The strain along [100] under uniaxial stress is sought at which the maximum zone-centre phonon frequency without LO shift of TiTaC2 (Pmmn) comes to 657.33 cm⁻¹, to within 0.70 cm⁻¹. Runs use PBEsol with the unnamed code. Calculations are available only at 0, +0.8, +1.6 and +2.4 %.

The first run, at 0 %, gives 672.04 cm⁻¹. Because the first run, at the end of the range, gave too high a value, all remaining candidates lie on one side. The next is +0.8 %, with a result of 667.24 cm⁻¹.

A linear estimate through the last two points gives about +2.45 %, so the next run is at +2.4 %. It yields 657.09 cm⁻¹. The run at +2.4 % gives 657.09 cm⁻¹, which meets the target of 657.33 cm⁻¹.